The question is at which pressure the lattice parameter c of Sb2Te3 (R-3m) reaches 28.600 Å, within 0.070 Å. Calculations with PBE+D3 in CP2K 2026.2 answer it. Runs are available only at 0, 1, 2 and 4 GPa.

Run one is at 0 GPa and gives 29.924 Å. The last result was too high. The next setting was chosen on the side indicated by a known effect. That effect is that pressure usually shortens the lattice parameters. With 1 GPa, the value is 29.436 Å. The last two runs, joined by a straight line, point to about 2.7 GPa. The next run is at 2 GPa, the nearest setting. It gives 29.091 Å. A straight line through the last two results meets the target near 3.4 GPa. The run at 4 GPa gives 28.613 Å. The target of 28.600 Å is reached within the tolerance. The search ends here after four runs.

Each run described above appears in the table below. The order is the order of computation.

```
pressure (GPa)   c (Å)
0               29.924
1               29.436
2               29.091
4               28.613
```